Aim: find which of 14 films that contain hafnium has a density of states near the Fermi level of 0.54 states/eV per atom, within 0.03 states/eV per atom. The density of states near the Fermi level is calculated with PBE in Quantum ESPRESSO 7.5, one candidate at a time.

The mean nearest-neighbour distance of every candidate is known from earlier calculations:

```json
[
  {"candidate": "HfCo2WSi2(010)", "crystal structure": "Pmc2_1", "film": "21.2 Å", "mean nearest-neighbour distance (Å)": 2.40},
  {"candidate": "ZrHfN2(11-20)", "crystal structure": "P-6m2", "film": "6.3 Å", "mean nearest-neighbour distance (Å)": 2.14},
  {"candidate": "Zr2HfCN2(110)", "crystal structure": "I4mm", "film": "6.9 Å", "mean nearest-neighbour distance (Å)": 2.23},
  {"candidate": "ZrHfNbN3(100)", "crystal structure": "P2_1/m", "film": "5.6 Å", "mean nearest-neighbour distance (Å)": 2.03},
  {"candidate": "BaHfZn2(110)", "crystal structure": "P4/mmm", "film": "7.5 Å", "mean nearest-neighbour distance (Å)": 2.95},
  {"candidate": "Hf2Ti2CN3(11-20)", "crystal structure": "R-3m", "film": "6.3 Å", "mean nearest-neighbour distance (Å)": 2.08},
  {"candidate": "Hf2S(10-10)", "crystal structure": "P6_3/mmc", "film": "5.9 Å", "mean nearest-neighbour distance (Å)": 2.54},
  {"candidate": "HfN(10-10)", "crystal structure": "NiAs type", "film": "13.6 Å", "mean nearest-neighbour distance (Å)": 2.24},
  {"candidate": "Hf2Ga(101)", "crystal structure": "I4/mcm", "film": "10.4 Å", "mean nearest-neighbour distance (Å)": 2.77},
  {"candidate": "Hf4ZnSi(100)", "crystal structure": "I422", "film": "9.9 Å", "mean nearest-neighbour distance (Å)": 2.72},
  {"candidate": "Hf2Ti2CN(010)", "crystal structure": "Cmmm", "film": "15.3 Å", "mean nearest-neighbour distance (Å)": 2.16},
  {"candidate": "HfCoNiSi2(100)", "crystal structure": "I-4m2", "film": "7.5 Å", "mean nearest-neighbour distance (Å)": 2.32},
  {"candidate": "Zr2HfN3(001)", "crystal structure": "Immm", "film": "14.6 Å", "mean nearest-neighbour distance (Å)": 2.23},
  {"candidate": "ZrHfCN(110)", "crystal structure": "P4/mmm", "film": "9.2 Å", "mean nearest-neighbour distance (Å)": 2.22}
]
```

Earlier results for films that contain hafnium show a trend. Those with a larger mean nearest-neighbour distance mostly have a higher density of states near the Fermi level. This guides the choice of candidates.

The search starts with Hf2Ga(101). Result: 0.95 states/eV per atom. Above the target. Next candidate: HfCo2WSi2(010), with a smaller mean nearest-neighbour distance of 2.40 Å. Result: 0.58 states/eV per atom. A linear estimate places the target near a mean nearest-neighbour distance of 2.36 Å. The next candidate is HfCoNiSi2(100) (2.32 Å), the closest of those remaining, with a result of 0.78 states/eV per atom. The result for HfCoNiSi2(100) moved away from the target. This goes against the rule of thumb. So the mean nearest-neighbour distance is not all that counts. The search goes on. With the result too high, the search moves to Hf2Ti2CN3(11-20), whose mean nearest-neighbour distance of 2.08 Å is smaller, and obtains 0.49 states/eV per atom. A straight line through the last two results puts the target at a mean nearest-neighbour distance of about 2.12 Å. Of the candidates left, ZrHfN2(11-20) comes nearest with 2.14 Å, and it gives 0.56 states/eV per atom. The candidate ZrHfN2(11-20) gives 0.56 states/eV per atom, which meets the target of 0.54 states/eV per atom. The search used five runs.